This search looks for the biaxial strain in the (0001) plane at which the mean nearest-neighbour distance of AlBO3 (R-3c) equals 1.488 Å within 0.002 Å. Each run is a PBEsol calculation in Quantum ESPRESSO 7.5. Only the following settings can be used for a run: -3, -1.5, 0, +1.5 and +3 %.

I start at 0 %, which gives 1.492 Å. At this point the result was too high. It is known that stretching a crystal usually moves its atoms apart, so the next run used -1.5 % and gave 1.482 Å. This search found no setting within the tolerance. The target, 1.488 Å, lies between the results of the neighbours -1.5 % and 0 %. I keep 0 % as the closest, with 1.492 Å, and a linear estimate between the two gives about -0.6 %.